A band gap of 0.87 eV, within 0.02 eV, was sought for ZnGeP2 (chalcopyrite) by varying the pressure. All runs were performed with LDA in the unnamed plane-wave code. Only the values -2, -1, 0, 0.9, 2.1, 4.5, 9, 15, 22.5 and 30 GPa can be sampled in the calculations.

The first run, at 0 GPa, gave 1.00 eV. The result exceeds the target. Since one run cannot indicate the direction, a further run was made at -1 GPa, which yielded 1.02 eV. By a linear estimate, the target is reached at about 6.50 GPa. The run at the nearest setting, 4.5 GPa, yielded 0.93 eV. A linear estimate from the last two runs places the target near 8.17 GPa. The run was made at 9 GPa, the closest setting available, and gave 0.86 eV. The search was concluded at 9 GPa, where 0.86 eV meets the target, after four runs.